Calculations with PBEsol in VASP serve to find the pressure at which the c-axis product of resistivity and mean free path of MoP (WC type) equals 9.03 ×10⁻¹⁶ Ω m² within 0.02 ×10⁻¹⁶ Ω m². Runs could be performed at 0, 4, 8 and 16 GPa and at no other settings.

The first run, at 4 GPa, gives 8.90 ×10⁻¹⁶ Ω m².

Since the value is too low and one run leaves the direction open, the next run is at 16 GPa, giving 8.63 ×10⁻¹⁶ Ω m².

A straight line through the last two runs reaches the target at about -1.8 GPa. The nearest available setting, 0 GPa, gives 9.02 ×10⁻¹⁶ Ω m².

The result meets the target of 9.03 ×10⁻¹⁶ Ω m² within the tolerance, so the search stops here.